**Finding the biaxial strain in the (001) plane that gives Al4AsP3 (I-42m) a chosen volume per atom**

The aim here is to find the biaxial strain in the (001) plane at which the volume per atom of Al4AsP3 (I-42m) reaches 21.211 Å³, to within 0.020 Å³. This was done with calculations using GFN1-xTB in tblite. In practice, runs were possible at the following settings and no others: -1, -0.5, 0, +0.5 and +1 %.

Starting at 0 % gives a value of 21.427 Å³.

It is known that stretching a crystal usually gives it more volume. As the result up to this point was too high, this pointed towards -1 %, which gave 21.223 Å³. This is close enough to 21.211 Å³ to meet the tolerance, and so the search ended.